For Y2GaInO6 (P-6m2), the question is which pressure brings the mean nearest-neighbour distance to 2.0266 Å, within 0.0030 Å. This is answered by calculations with PBE in VASP. Runs are limited to 0, 4, 8, 12 and 16 GPa, and no intermediate settings are available.

The first run, at 4 GPa, gives 2.0668 Å. So far the value is too high. It is known that pressure usually brings the atoms closer together. The search therefore moves to 8 GPa, which gives 2.0517 Å.

From the last two runs, a linear estimate puts the target at roughly 14.6 GPa. The run at 16 GPa, the nearest available setting, gives 2.0253 Å. The deviation from the target is now within the tolerance. In all, three runs were made.